At which biaxial strain in the (111) plane does ZnSe (zinc blende) reach a volume per atom of 22.75 Å³, within 0.06 Å³? This is determined by calculations with PBEsol in GPAW 26.7.0. Runs exist for -1, 0, +1 and +2 % only. Other settings are not covered.

A first calculation at +2 % gives 22.91 Å³.

The current value is too high. Since stretching a crystal usually gives it more volume, the next setting is 0 %, which gives 22.31 Å³.

The last two runs, joined by a straight line, give an estimate of +1.5 %. At +1 %, the nearest setting available, the result is 22.61 Å³.

Between +1 % and +2 %, which are neighbours in the set of settings, the result crosses 22.75 Å³ without coming within the tolerance. Closest: +1 %, 22.61 Å³. Estimated position of 22.75 Å³ by linear interpolation: about +1.5 %.